Choice of biaxial strain in the (0001) plane for a set volume per atom of Te (P3_121)

Which biaxial strain in the (0001) plane gives Te (P3_121) a volume per atom of 37.15 Å³? The tolerance is 0.10 Å³. Runs with r2SCAN in the unnamed plane-wave code settle this. Each run must use one of the settings -2, -1, 0, +1 and +2 %.

The first run, at +1 %, gives 36.95 Å³.

The result up to now is too low. The relevant fact is that stretching a crystal usually gives it more volume. This points toward +2 %. At +2 % the value is 37.49 Å³.

No available setting meets the target of 37.15 Å³. The two neighbouring settings +1 % and +2 % bracket it. Both results fall outside the tolerance. The nearest is +1 %, which gives 36.95 Å³. Linear interpolation puts the target near +1.4 %.